This section describes a search: at which strain along [1-100] under uniaxial stress does the transverse strain of WSi2 (P6_222) come to 0.319 %, within 0.030 %? The calculations were done with PET-MAD-S 1.6, using UPET 0.3.1. Only the settings -1.6, -0.8, +0.8 and +1.6 % can be computed, and the search is restricted to these values.

A first run at +0.8 % yields -0.156 %. The result so far is too low, and a crystal that is stretched in one direction usually shrinks across it. On that basis the search continues with -1.6 %, which returns 0.318 %. This is within the tolerance, so the search ends here.